The task is to identify which of 12 films that contain cadmium has an ionisation energy of 5.76 eV, within 0.06 eV. The ionisation energy is calculated for one candidate at a time with PBEsol in the unnamed code. Values of the band gap from earlier calculations are available for all candidates and are tabulated below.

| candidate | crystal structure | film | band gap (eV) |
|---|---|---|---|
| MgCdSeS(11-20) | P3m1 | 4.2 Å | 2.773 |
| CdGeAsP(11-20) | R3m | 8.1 Å | 0.203 |
| CdGeAs2(110) | I-42d | 16.8 Å | 0.519 |
| CdSe(110) | rock salt | 4.0 Å | 0.855 |
| CdTe(110) | – | 9 Å, Te at the surface | 1.438 |
| CdHg4Te4Se(11-20) | R3m | 6.8 Å | 0.820 |
| MgZnCd2S4(11-20) | P3m1 | 4.0 Å | 2.775 |
| Zn2CdSe3(10-10) | P6_3mc | 3.5 Å | 1.921 |
| Cd2Ge2As3P(110) | – | 8 Å, P at the surface | 0.641 |
| Zn2Cd2HgS5(11-20) | R3m | 6.0 Å | 1.889 |
| Cd4As2S(11-20) | P3m1 | 6.7 Å | 1.035 |
| Cd3SeS2(100) | Imm2 | 6.3 Å | 1.651 |

Previous results for films that contain cadmium suggest that a larger band gap is mostly accompanied by a higher ionisation energy. The next candidate is chosen on this basis.

A first calculation, for MgCdSeS(11-20), gives 6.36 eV. Since the result exceeds the target, the next candidate should have a smaller band gap. This is Zn2Cd2HgS5(11-20) (1.889 eV), which gives 6.02 eV. A linear estimate from the last two results places the target near a band gap of 1.213 eV. The closest remaining candidate is Cd4As2S(11-20), at 1.035 eV. Its result is 5.20 eV. The linear estimate based on the last two results corresponds to a band gap of approximately 1.618 eV. The next candidate is therefore Cd3SeS2(100), with 1.651 eV, which gives 5.78 eV. This crystal meets the target of 5.76 eV within the tolerance and is the one sought.